The mean nearest-neighbour distance of NaLi4Ag3S4 (P-43m) is to reach 2.599 Å within 0.001 Å. The biaxial strain in the (001) plane needed is found by calculations with PBE in VASP. Only the settings -1, 0, +1 and +2 % are available for runs.

First run at 0 % gives 2.607 Å. It is known that stretching a crystal usually moves its atoms apart. With the value too high, this favours −1 %, which gives 2.599 Å. That matches 2.599 Å within tolerance, and the search stops here, after two runs.